Among 9 crystals that contain titanium, I looked for one with a density of states near the Fermi level of 0.33 states/eV per atom to within 0.03 states/eV per atom. The calculations were done with PBE in CP2K, one candidate at a time. We already have the volume per atom of each candidate from earlier calculations. I have listed them here:

```
candidate    structure  volume per atom (Å³)
TiTaSi2           Cmmm                  15.3
YTiGe           P4/nmm                  21.3
TiIrSi2         P4/mmm                  13.9
Ca2TiSbO6       P4/mmm                  13.3
Ti2W3             C2/m                  16.2
Ti2CuAu           P4mm                  15.8
TiTaC2             R3m                  13.6
Hf2Ti3SiCN3       Imm2                  12.9
ZrTiVSi3          Amm2                  15.6
```

In earlier results for crystals that contain titanium, the ones with a larger volume per atom were mostly also the ones with a higher density of states near the Fermi level, and that guided the order of the search. The first calculation, for TiTaSi2, gave 0.55 states/eV per atom. The value is too high, so the next choice was TiTaC2, whose volume per atom is smaller at 13.6 Å³. It came out at 0.35 states/eV per atom. Since that is close enough to 0.33 states/eV per atom, this crystal is the one the search was meant to find, and the search ends after two runs.